Setting the volume per atom of AsP (P2_1) through the share of As replaced by Sb

Using PBE+D3(BJ) in VASP 6.6.1, I looked for the share of As replaced by Sb that brings the volume per atom of AsP (P2_1) to 19.788 Å³, to within 0.200 Å³. I should say that runs are possible at 0, 25, 50, 75 and 100 % and at nothing in between.

The first run was at 75 %, with a result of 22.096 Å³. That is too high, and from one run alone it isn't clear which way to go, so the second run was at 100 %. It gave 22.858 Å³. This was the wrong direction. Trying 50 % on the other side instead gave 21.244 Å³. A linear estimate from the last two runs gives about 5 %. The next run was therefore at 0 %, the nearest available setting, with a result of 19.656 Å³. That meets the target within the tolerance, so there was no need to go further. In all, the search used four runs.